Which of 16 crystals of space group Amm2 has a maximum zone-centre phonon frequency without LO shift of 883.2 cm⁻¹, within 30.0 cm⁻¹? Calculations with MACE-MPA-0 in MACE, one candidate at a time, can find out.

Previous calculations supply the mean nearest-neighbour distance for all of the candidates, collected here.

```json
[
  {"candidate": "Ta3B2C", "mean nearest-neighbour distance (Å)": 2.0110},
  {"candidate": "KYHf2O6", "mean nearest-neighbour distance (Å)": 2.1485},
  {"candidate": "YbScSi2", "mean nearest-neighbour distance (Å)": 2.6594},
  {"candidate": "MgHg3O4", "mean nearest-neighbour distance (Å)": 2.1265},
  {"candidate": "KHf2BiO6", "mean nearest-neighbour distance (Å)": 2.1473},
  {"candidate": "Mg2Pb4TeSe4S", "mean nearest-neighbour distance (Å)": 2.8037},
  {"candidate": "K4BiAsO5", "mean nearest-neighbour distance (Å)": 2.2490},
  {"candidate": "Na3TaNb2O9", "mean nearest-neighbour distance (Å)": 2.0349},
  {"candidate": "NbAlPb2O6", "mean nearest-neighbour distance (Å)": 2.0424},
  {"candidate": "BaHf2PbO6", "mean nearest-neighbour distance (Å)": 2.1844},
  {"candidate": "Ba8Pb2AsP", "mean nearest-neighbour distance (Å)": 3.4211},
  {"candidate": "Zn3CuO4", "mean nearest-neighbour distance (Å)": 1.9901},
  {"candidate": "La2AlGa3Ni2", "mean nearest-neighbour distance (Å)": 2.6440},
  {"candidate": "Ta3Nb3Si4", "mean nearest-neighbour distance (Å)": 2.5212},
  {"candidate": "KTi2AlO6", "mean nearest-neighbour distance (Å)": 1.8816},
  {"candidate": "Ni3Au3Sn2", "mean nearest-neighbour distance (Å)": 2.7090}
]
```

Among crystals of space group Amm2, a larger mean nearest-neighbour distance has mostly gone together with a lower maximum zone-centre phonon frequency without LO shift in earlier results, and that pattern guides the search.

To begin, KHf2BiO6 is calculated. Its maximum zone-centre phonon frequency without LO shift is 750.8 cm⁻¹. Below the target, then. Next in line is KTi2AlO6, chosen for its smaller mean nearest-neighbour distance of 1.8816 Å, and it gives 856.7 cm⁻¹. This is the crystal the search was looking for, found after two runs.